Screening crystals of space group Fm-3m for a given mean nearest-neighbour distance

This section asks which of 11 crystals of space group Fm-3m reaches a mean nearest-neighbour distance of 3.163 Å, to within 0.040 Å. Candidates are calculated one by one with SevenNet-0 in SevenNet 0.13.0.

For all candidates, the mean atomic mass is known in advance. It is listed in the following table.

```
candidate  mean atomic mass (u)
K2GaAuCl6                    56
Ba2ZrSnO6                    58
Na3ScI6                      88
SrTi2PbO6                    49
K3CoF6                       29
Rb3PBr6                      77
Ag2SiF6                      40
TiSn2BiO6                    59
LaMg3                        53
Li8I7Cl                      61
Zn6SnPbO2                    75
```

For crystals of space group Fm-3m, earlier results link mean atomic mass and mean nearest-neighbour distance. Those with a higher mean atomic mass mostly have a larger mean nearest-neighbour distance. This relation guides the choice.

SrTi2PbO6 is calculated first. The result is 2.143 Å.

Since the result is too low, Rb3PBr6 is chosen next for its higher mean atomic mass of 77 u. It yields 2.932 Å.

Line through the last two results: mean atomic mass ≈ 85 u. Nearest candidate left is Na3ScI6 at 88 u. It gives 3.154 Å.

The target was 3.163 Å, and this result lies within the tolerance. This crystal is therefore the one that was sought.